### Pressure as a means to set the density of Cd4HgSe4S (R3m)

At which pressure does the density of Cd4HgSe4S (R3m) reach 6.35 g/cm³, within 0.03 g/cm³? We answer this with PBE calculations in SIESTA 5.4.2. Calculations are available only at 0, 2, 4 and 6 GPa.

At 4 GPa, the result is 6.16 g/cm³.

The result so far is too low. Given that pressure raises the density, 6 GPa is run next and yields 6.33 g/cm³.

The result lies within tolerance, so the search stops after two runs.